Choice of the pressure for a given density of Mg2Ni (P6_222)

The aim is to find the pressure at which Mg2Ni (P6_222) has a density of 4.244 g/cm³, to within 0.040 g/cm³. Calculations use PBE in VASP. Calculations can be done at 0, 5, 10, 15 and 20 GPa only.

A first calculation at 0 GPa yields 3.462 g/cm³. So far the value is too low. We know that pressure raises the density. The search therefore moves to 10 GPa and obtains 3.898 g/cm³. A linear estimate from the last two runs puts the target near 17.9 GPa. We run at 20 GPa, the closest setting, and get 4.230 g/cm³. The result meets the target of 4.244 g/cm³ within the tolerance. The search ends after three runs.